# Finding the biaxial strain in the plane normal to [001] at which BeSe (zinc blende) reaches a given minimum direct gap

At what biaxial strain in the plane normal to [001] does the minimum direct gap of BeSe (zinc blende) reach 4.21 eV, to within 0.02 eV? We answer this with calculations using PBE in the unnamed code. In this exercise the calculations can be carried out only at the settings -2.5, -1.5, -1, 0 and +1.5 %, so the answer must be chosen from among these values.

A first calculation at -1.5 % yields 4.31 eV.

We are above the target and do not yet know the direction to move in, so we calculate at -2.5 % as well and get 4.36 eV.

The straight line through the two latest runs meets the target at about +0.50 %. Taking the nearest available setting, 0 %, we find 4.22 eV.

The result lies within the tolerance, and the search for 4.21 eV is complete after three runs.

The table below lists all the runs described above, in the order in which they were made.

```
strain (%)  minimum direct gap (eV)
-1.5                           4.31
-2.5                           4.36
0                              4.22
```